## Controlling the density of BP (wurtzite) with the strain along [0001] under uniaxial stress: a worked exercise

We want the strain along [0001] under uniaxial stress at which BP (wurtzite) has a density of 3.028 g/cm³. A deviation of up to 0.004 g/cm³ is acceptable. The calculations use MACE-MPA-0 in MACE 0.3.16. Runs are possible only at the settings -3.6, -2.4, -1.2 and 0 %.

At 0 %, the calculation gives 2.944 g/cm³. Physics helps here: stretching a crystal usually lowers its density. The current value is too low. So we move to −1.2 %. Its result is 2.971 g/cm³. A straight line through the last two runs reaches the target at about −3.7 %. The nearest available setting is −3.6 %. It gives 3.027 g/cm³. This lies within the tolerance, so we are done.